## Tuning the effective electron mass of ScTaSi2O8 (I-4m2) by strain along [001] under uniaxial stress

At which strain along [001] under uniaxial stress does the effective electron mass of ScTaSi2O8 (I-4m2) reach 1.73 mₑ, within 0.01 mₑ? Calculations with PBE in VASP 6.6.1 answer this. Calculations can be done at -2, -1, 0, +1 and +2 % and at no other setting.

At -2 %, the first run gives 1.94 mₑ. A value that is too high at the outermost setting leaves a single direction open. The search therefore continues with 0 % and obtains 1.82 mₑ. Since the last step fell short, the next run goes further, to +1 %, and gives 1.76 mₑ. The last step went the right way but not far enough, so the next run is at +2 %, further on. It gives 1.73 mₑ. With this value the target of 1.73 mₑ is met, and no further run is needed.